# Screening crystals that contain ruthenium by their density of states near the Fermi level

Which of these 14 crystals that contain ruthenium has a density of states near the Fermi level of 0.944 states/eV per atom, within 0.020 states/eV per atom? The density of states near the Fermi level is calculated for one candidate at a time with PBE in GPAW. All structures had been relaxed with PBEsol before these calculations.

The mean atomic mass of each candidate is known in advance and listed here.

| candidate | mean atomic mass (u) |
|---|---|
| La2AlRuO6 (P4/mmm) | 50 |
| LuRuB (P-62m) | 96 |
| ScRuB (P-62m) | 52 |
| TiNbAl3NiRu4 (Amm2) | 68 |
| IrRu (P4/mmm) | 147 |
| NiRuGe4 (R-3m) | 75 |
| CoRuSi2 (P2_1) | 54 |
| RuBiO3 (cubic perovskite) | 72 |
| MgZrInRu (P4mm) | 83 |
| TiTaNb2Ru4 (Amm2) | 102 |
| La2GaRuO6 (P4/mmm) | 54 |
| RuWN2 (P3m1) | 78 |
| NaRu3Si2 (P6/mmm) | 64 |
| NbRu (WC type) | 97 |

Earlier results for crystals that contain ruthenium show that those with a higher mean atomic mass mostly have a higher density of states near the Fermi level. We use this to choose the next candidate. The first candidate is TiNbAl3NiRu4. Its density of states near the Fermi level comes out at 0.414 states/eV per atom. That is below the target. A crystal with a higher mean atomic mass should help, so TiTaNb2Ru4 (102 u) is next, giving 0.939 states/eV per atom. Found it after two runs. The search ends.